**Exercise: the biaxial strain in the (001) plane that gives Ga4As2PN (I-4) a chosen minimum direct gap**

The minimum direct gap of Ga4As2PN (I-4) is to reach 0.87 eV, within 0.02 eV, by a suitable choice of biaxial strain in the (001) plane. Calculations with rSCAN in GPAW find it. All crystal structures had first been relaxed with PBEsol. The search is restricted to -1, 0, +1 and +2 %, since no other settings can be run.

We begin at +2 % and obtain 0.64 eV.

Since the first run sat at the end of the range and came out too low, the search can move in one direction only. Step: +1 %, giving 0.75 eV.

By a straight line through the last two runs, the target lies at about -0.1 %. Running 0 %, the closest available, yields 0.86 eV.

This lies within the tolerance, so the search ends after three runs.